Goal: find the shear strain between [100] and [001] at which the minimum direct gap of Pb2SeS (P4/nmm) equals 0.21 eV to within 0.01 eV. Method: LDA (VWN) calculations in FLEUR MaX-R8.1. Before these calculations, the structures had been relaxed with rVV10, which is a different method. Only the following settings can be used in a run: 0, +0.75, +1.5 and +2.25 %.

At 0 %, the first run gives 0.34 eV. The result of the first run, made at the edge of the range of settings, was above the target. This leaves settings on one side only. Of these, +0.75 % is run next, with the result 0.30 eV.

The linear estimate from the last two runs is about +2.44 %. At +2.25 %, the nearest available setting, the result is 0.21 eV. This result is within the tolerance, and the search ends after three runs.

The following table summarizes every run above, listed in the sequence in which it was done.

\begin{tabular}{lr}
\hline
strain (\%) & minimum direct gap (eV) \\
\hline
0 & 0.34 \\
0.75 & 0.30 \\
2.25 & 0.21 \\
\hline
\end{tabular}